## Identification of a crystal with a specified maximum zone-centre phonon frequency without LO shift among crystals of space group P-43m

Among 10 crystals of space group P-43m, a crystal with a maximum zone-centre phonon frequency without LO shift of 1202.8 cm⁻¹ (tolerance 20.0 cm⁻¹) was sought. Each candidate was calculated in turn with LDA in CP2K. Earlier calculations had given the following values of mean nearest-neighbour distance for the candidates.

| candidate | mean nearest-neighbour distance (Å) |
|---|---|
| SnC7 | 1.6870 |
| Al4As3P | 2.3959 |
| Ga3AlAs4 | 2.4336 |
| In3BSb4 | 2.5059 |
| Si5Ge3 | 2.3529 |
| Zr3TiSe8 | 2.5802 |
| ZnHg3Te4 | 2.6930 |
| InB3P4 | 2.0769 |
| Al4P3N | 2.1068 |
| AlIn3As4 | 2.5162 |

The choice was guided by earlier results for crystals of space group P-43m, among which a larger mean nearest-neighbour distance mostly went with a lower maximum zone-centre phonon frequency without LO shift.

Run one was done for Ga3AlAs4 and gave 362.4 cm⁻¹.

The value was below the target. SnC7 followed, with a smaller mean nearest-neighbour distance of 1.6870 Å, and yielded 1190.9 cm⁻¹.

The requirement was met, and no further crystals were examined.